# Choosing the pressure for a wanted lattice parameter c of AlBN2 (P3m1)

Aim: find the pressure at which AlBN2 (P3m1) has a lattice parameter c of 4.659 Å, within 0.002 Å, using PBEsol in Quantum ESPRESSO. We can run at 0, 2, 4 and 8 GPa only.

At 0 GPa, the first run gives 4.669 Å. Pressure usually shortens the lattice parameters. With the current value too high, the next setting is 2 GPa, which yields 4.660 Å. That is close enough to the target of 4.659 Å, and the search stops after two runs.